Sought is the crystal among 11 films that contain aluminium with an ionisation energy of 6.865 eV, within 0.080 eV. The ionisation energy is calculated one candidate at a time with RPBE in VASP 6.6.1. Structures relaxed beforehand with PBEsol were used.

The band gap of each candidate is known from earlier calculations and is listed below.

```
candidate,crystal structure,film,band gap (eV)
Al4SiO8(001),C2/m,7.4 Å,2.5
AlIn2P2N(11-20),P3m1,5.8 Å,0.7
AlCuO2(11-20),P6_3/mmc,7.1 Å,1.6
Al2InAsP2(11-20),P3m1,8.0 Å,1.4
ScAlO3(11-20),R3c,5.1 Å,3.7
AlGaBi2(11-20),P3m1,4.5 Å,1.2
InAlN2(010),Pmc2_1,17.3 Å,1.1
Al2AsP(11-20),R3m,15.8 Å,1.1
TaAlO4(010),C2/c,15.0 Å,3.1
ScAlN2(10-10),R-3m,5.3 Å,0.5
AlSb(110),zinc blende,10.9 Å,0.5
```

In choosing among the candidates, use is made of the observation that, for films that contain aluminium, a larger band gap mostly goes with a higher ionisation energy.

First, AlSb(110) is calculated. Its ionisation energy is 4.756 eV.

This is too low, so a crystal with a larger band gap is taken next: TaAlO4(010), with 3.1 eV. It gives 6.810 eV.

With two runs made in total, this crystal is identified as the one sought.